For Pd (fcc), we look for the share of Pd replaced by Au that gives a volume per atom of 14.83 Å³ within 0.10 Å³. Each run is a calculation with PBEsol in VASP 6.6.1. Runs are available at 0, 25, 50, 75 and 100 % and at no other settings.

The run at 50 % serves as a starting point and gives 15.70 Å³. Too high so far. To find out which way the value moves, we try 25 % and obtain 15.12 Å³. The result approached the target but did not reach it. The next run, at 0 %, gives 14.52 Å³. No available setting meets the tolerance. The target of 14.83 Å³ falls between the results for the neighbouring settings 0 % and 25 %, and the closest result is that of 25 %, namely 15.12 Å³. Linear interpolation between the two places the target at about 13 %.